Task: search 11 crystals that contain silicon for a mean nearest-neighbour distance of 2.30 Å within 0.03 Å, running PET-OMat-S in UPET for one candidate at a time.

For each candidate, the mean atomic mass is given:

```
candidate   structure  mean atomic mass (u)
Si3Pb2C5           Cm                 55.87
Si5Sn4C            Cm                 62.73
Co2Pd2SiGe         Pm                 71.90
Si2GeSn5           Cm                 90.29
Si3SnC4          Amm2                 31.38
NbV3Si3Ge          Pm                 50.33
YIr2ReSi2        Cmmm                119.29
TaWSiC            R3m                101.22
Si2SnO6            C2                 30.10
Pd4SiGe3       P2_1/m                 83.96
HfTiSi4          F222                 56.45
```

Earlier results for crystals that contain silicon show mean atomic mass and mean nearest-neighbour distance mostly rising together: a higher mean atomic mass, a larger mean nearest-neighbour distance. The next candidate is chosen accordingly. Candidate 1 is Pd4SiGe3, which gives 2.50 Å. The result is above the target, so we move to a lower mean atomic mass and take Si5Sn4C, at 62.73 u. Result: 2.31 Å. The search ends here: this crystal is the one sought, after two runs.